For NbN (NiAs type), we want to find the biaxial strain in the (0001) plane at which the mean nearest-neighbour distance comes to 2.2034 Å, within 0.0020 Å. We answer this with calculations using PET-MAD-S 1.6 in UPET. Only the following settings are open to us for calculations: -2, -1, 0, +1 and +2 %. Any answer must come from one of these.

The search starts at 0 %, where the result is 2.2146 Å. At this point the result is too high. Here a basic fact helps us: stretching a crystal usually moves its atoms apart. Following it, we choose −2 % for the next run and obtain 2.1911 Å. If we draw a straight line through the last two results, it meets the target at roughly −1.0 %. We take the closest available setting, −1 %, and get 2.2028 Å. Because this is within the tolerance, the search is finished after three runs.

Here is a summary of each run in this example, in the same order as they were carried out.

| strain (%) | mean nearest-neighbour distance (Å) |
|---|---|
| 0 | 2.2146 |
| −2 | 2.1911 |
| −1 | 2.2028 |